## Tuning the band gap of WMoTe4 (single layer) through the strain along the line at right angles to a shortest lattice vector under uniaxial stress

Which strain along the line at right angles to a shortest lattice vector under uniaxial stress brings the band gap of WMoTe4 (single layer) to 1.624 eV, within 0.007 eV? GLLB-SC calculations in GPAW 26.7.0 give the answer. The geometries used here were relaxed with PBEsol beforehand. We can run at -1.5, -0.75, 0, +0.75 and +1.5 % only.

Starting at −1.5 % gives 1.728 eV.

Because the first run already sits at the end of the available range and its result is too high, the search continues on the one remaining side with 0 %, which yields 1.663 eV.

A straight line through the last two runs reaches the target at about +0.90 %. The nearest available setting, +0.75 %, gives 1.624 eV.

The result is within tolerance, which ends the search after three runs.